Here we search 9 crystals of space group R-3m for one whose c-axis Drude plasma energy comes to 7.5 eV within 0.2 eV. Calculations with LDA in VASP are run for one candidate at a time. Earlier calculations already give the volume per atom of each candidate, as listed in the following table.

```
candidate,volume per atom (Å³)
NiCu,10.419
RhIr,13.604
CuPt,13.145
IrRu,13.536
NiIr,12.256
TiVC2,9.092
AlCu,12.952
HfTiC2,10.876
PtIr,14.404
```

Our choice was guided by earlier results for crystals of space group R-3m, which show that those with a larger volume per atom mostly also have a higher c-axis Drude plasma energy. The calculation for IrRu, the first candidate, gives 9.7 eV. Since we are above the target, we look for a smaller volume per atom. For NiIr it is 12.256 Å³, and the result is 7.5 eV. This is the crystal we were looking for, so the search ends here after two runs.